### Screening crystals that contain iron for a target transverse speed of sound

The question was which of 13 crystals that contain iron had a transverse speed of sound of 2.01 km/s, within 0.10 km/s. I calculated the transverse speed of sound for one candidate at a time with r2SCAN in the unnamed plane-wave code.

For each candidate, the volume per atom from earlier calculations is shown in the table.

| candidate | volume per atom (Å³) |
|---|---|
| FeSe2 (Pnnm) | 16.45 |
| Sc2FeGe2Sn4 (I4/mmm) | 21.23 |
| V4Fe4Bi3Sb (P-43m) | 16.73 |
| FeTe2 (Pnnm) | 21.19 |
| Fe3O4 (Fd-3m) | 10.78 |
| FeSi2 (P4/mmm) | 12.22 |
| Ba2Fe2H2Se2O (I4/mmm) | 18.95 |
| Sc2Al4FeGe2 (I4/mmm) | 16.95 |
| Fe3As (Cu3Au type) | 12.73 |
| AlIn2Fe3Co6 (Immm) | 12.52 |
| FeRuS4 (P2/m) | 14.49 |
| FeCu3Se4 (P-43m) | 21.11 |
| FeRu2Sn (Heusler) | 14.78 |

In earlier results for crystals that contain iron, the transverse speed of sound was mostly lower when the volume per atom was larger, which I used to pick the next candidate. I started with Fe3O4, which gave 3.45 km/s. Too high, so I moved to a larger volume per atom and tried V4Fe4Bi3Sb, whose volume per atom is 16.73 Å³. The result was 2.04 km/s. That was within the tolerance of the target, so this crystal was the one I was looking for.